### Selecting a crystal from crystals that contain calcium by its band gap

Among 14 crystals that contain calcium, I look for one whose band gap is 0.88 eV within 0.20 eV. Each candidate gets its own GLLB-SC calculation in GPAW. Before these calculations, I relaxed the crystal structures with PBEsol.

The candidates and their known mean atomic mass are as follows.

```
candidate           structure  mean atomic mass (u)
Sr2CaMoO6               Fm-3m                    41
CaHfAl2O6                 R32                    37
Ca2MgHgI2N2              Cmm2                    73
Ca2PI                    R-3m                    60
Ca2AsCl                  P3m1                    48
Ca3In2As4                Pnnm                    72
Ca2PBr                   R-3m                    48
Ca2NCl                  P-3m1                    32
CaHfO2F2                  R3m                    48
SrCaO2                  P-6m2                    40
Sr3CaZn2N4               Amm2                    49
CaSnO3       cubic perovskite                    41
Ca3WO6                    R-3                    40
CaZnO2                  P-4m2                    34
```

Earlier results for crystals that contain calcium show that those with a higher mean atomic mass mostly have a smaller value of band gap. I use this to choose the next candidate.

The first candidate is CaHfO2F2, with a band gap of 7.74 eV.

That is too high, so I take a crystal with a higher mean atomic mass next: Ca3In2As4, whose mean atomic mass is 72 u. It gives 0.80 eV.

That matches the target of 0.88 eV within the tolerance, and I stop after two runs.